**Search among crystals of four elements for a given maximum zone-centre phonon frequency without LO shift**

Aim: find which of 9 crystals of four elements has a maximum zone-centre phonon frequency without LO shift of 336.64 cm⁻¹, within 20.00 cm⁻¹. The maximum zone-centre phonon frequency without LO shift is calculated with MACE-MPA-0+D3(BJ) in MACE, one candidate at a time.

Earlier calculations give the bulk modulus of each candidate. The table lists them.

\begin{tabular}{lr}
\hline
candidate & bulk modulus (GPa) \\
\hline
Mg2GeSnO6 (R3) & 182 \\
KScTi2O6 (P4/mmm) & 188 \\
Y2GaInO6 (R3) & 155 \\
Mg2SiSnO6 (R3) & 166 \\
In2Cu2TeS3 (C2) & 63 \\
CuSiBiS (R3m) & 64 \\
Y2Sc4InN7 (I4mm) & 184 \\
Y2AlGa2N5 (R-3m) & 197 \\
Mg2Hg4Te3Se3 (P3m1) & 41 \\
\hline
\end{tabular}

Among crystals of four elements, a higher bulk modulus mostly goes with a higher maximum zone-centre phonon frequency without LO shift, according to earlier results. We use this to choose the next candidate.

KScTi2O6 is calculated first. The maximum zone-centre phonon frequency without LO shift is 879.84 cm⁻¹. The result is too high. Next is a crystal with a lower bulk modulus: Mg2Hg4Te3Se3, with 41 GPa. It gives 282.29 cm⁻¹. A straight line through the last two results puts the target at a bulk modulus of about 54 GPa. Of the candidates left, In2Cu2TeS3 comes nearest with 63 GPa, and it gives 300.43 cm⁻¹. Too low. So the next candidate has a higher bulk modulus. This is CuSiBiS, at 64 GPa. Result: 431.71 cm⁻¹. Result: no match found. The target was 336.64 cm⁻¹. The search rule and the completed runs place the expected bulk modulus between 63 GPa and 64 GPa. None of the remaining candidates falls in that interval. Closest value: 300.43 cm⁻¹, for In2Cu2TeS3.